Aim: find the strain along [100] under uniaxial stress at which the density of W3MoC4 (Imm2) reaches 14.06 g/cm³, within 0.01 g/cm³. Calculations with MACE-MPA-0 in MACE answer this. Only the settings -1.5, -0.75, 0, +0.75 and +1.5 % can be computed.

Start at 0 %. The run gives 14.08 g/cm³. Result so far: too high. From physics, stretching a crystal usually lowers its density. The search therefore continues with +0.75 %, which gives 14.03 g/cm³. No setting meets the tolerance. The neighbouring settings 0 % and +0.75 % give results on either side of 14.06 g/cm³. Neither is close enough. The closest is 0 %, with 14.08 g/cm³. A straight line between the two results reaches 14.06 g/cm³ at about +0.30 %.